The goal here is to find, among 12 crystals that contain tungsten, a crystal with a density of states near the Fermi level of 0.98 states/eV per atom, within 0.02 states/eV per atom. Each candidate is calculated separately with AM05 in SIESTA 5.4.2.

From earlier calculations, the candidates have the following values of volume per atom.

```
candidate,volume per atom (Å³)
NbW2CN2 (P-6m2),10.295
TiTaRuW (F-43m),15.274
W4SN (I-4m2),13.634
TiVWN3 (Imm2),9.311
WMoN2 (Pmm2),10.011
WMo2 (CdI2 type),15.475
NbW (P4/mmm),16.878
Hf3VWC5 (R3m),11.084
W4BS (I-4m2),13.976
TiAlW2 (P4/mmm),15.437
Ti3VWC5 (R3m),9.723
HfW (P4/mmm),18.174
```

Earlier results for crystals that contain tungsten show that those with a larger volume per atom mostly have a higher density of states near the Fermi level. We use this to guide the choice of the next candidate.

For W4BS, the first candidate, the calculated density of states near the Fermi level is 0.61 states/eV per atom.

The value lies below the target. We therefore choose a crystal with a larger volume per atom, namely HfW (18.174 Å³), which gives 0.99 states/eV per atom.

This result meets the tolerance, so this crystal is the one we wanted.